**Selecting one of the crystals of space group P3m1 that contain carbon by its maximum zone-centre phonon frequency without LO shift**

The task is to find, among 11 crystals of space group P3m1 that contain carbon, one with a maximum zone-centre phonon frequency without LO shift of 1098.2 cm⁻¹ ± 10.0 cm⁻¹. Candidates are calculated one by one with MACE-MPA-0 in MACE. For each candidate, the mean nearest-neighbour distance is already known from earlier calculations. The values follow.

| candidate | mean nearest-neighbour distance (Å) |
|---|---|
| NbGeC2 | 2.018 |
| V2GeSnC2 | 2.049 |
| HfV2CN2 | 2.114 |
| NbVC | 2.094 |
| GeSnPb7C7 | 2.317 |
| Si5Ge5C2 | 2.165 |
| ZrSi4C5 | 1.929 |
| NbWC | 2.142 |
| SiSnC4 | 1.778 |
| HfNbCN | 2.248 |
| Mo2Si3C5 | 1.916 |

Earlier results on crystals of space group P3m1 that contain carbon give a trend. Where the mean nearest-neighbour distance is larger, the maximum zone-centre phonon frequency without LO shift is mostly lower. The choice of candidate follows it. GeSnPb7C7 goes first and gives 449.5 cm⁻¹. Since this falls short of the target, the search moves to a smaller mean nearest-neighbour distance. SiSnC4 has 1.778 Å and gives 1096.1 cm⁻¹. Its value meets the target of 1098.2 cm⁻¹. This is the crystal that was looked for.